**Finding the biaxial strain in the (001) plane that gives Ba2TaFeO6 (P4/mmm) a chosen in-plane stress**

The question here is at which biaxial strain in the (001) plane the in-plane stress of Ba2TaFeO6 (P4/mmm) reaches -4.58 GPa, within 0.60 GPa. I answered it with r2SCAN calculations in VASP. The calculations can only be done at -1.6, -0.8, +0.8 and +1.6 %.

At +1.6 %, the first run gives 4.50 GPa. So far the result is too high. Since more stretching needs more tensile stress, the next setting should be +0.8 %. The run with +0.8 % gives 2.41 GPa.

The last two runs define a straight line. This line reaches the target at roughly -1.88 %. The run at the nearest setting, -1.6 %, gives -5.62 GPa. The results at -1.6 % and +0.8 % are on opposite sides of the target. I therefore chose -0.8 %, which lies between them. The result is -2.79 GPa. The target of -4.58 GPa cannot be met with the available settings. It lies between the results of the neighbours -1.6 % and -0.8 %. Both results are outside the tolerance. The nearest is -1.6 %, at -5.62 GPa. The target would be reached at about -1.31 % on a straight line between them.

The next table summarizes the runs. Each row is one run, in the order it was made.

| strain (%) | in-plane stress (GPa) |
|---|---|
| 1.6 | 4.50 |
| 0.8 | 2.41 |
| -1.6 | -5.62 |
| -0.8 | -2.79 |